Using G0W0@PBE in VASP, we look for the strain along [001] under uniaxial stress that gives InP (zinc blende) a minimum direct gap of 1.13 eV, within 0.01 eV. The structures used here are not relaxed with the present method but had been relaxed earlier with PBEsol. Calculations are available only at the following settings: 0, +0.8, +1.6 and +2.4 %.

The first run, at +1.6 %, gives 1.10 eV. Since the value is too low and a single run gives no direction, a further run follows at 0 %. It gives 1.17 eV. The last two runs, joined by a straight line, point to roughly +0.91 %. At +0.8 %, the nearest available setting, the result is 1.14 eV. That is within the tolerance, and the search stops here.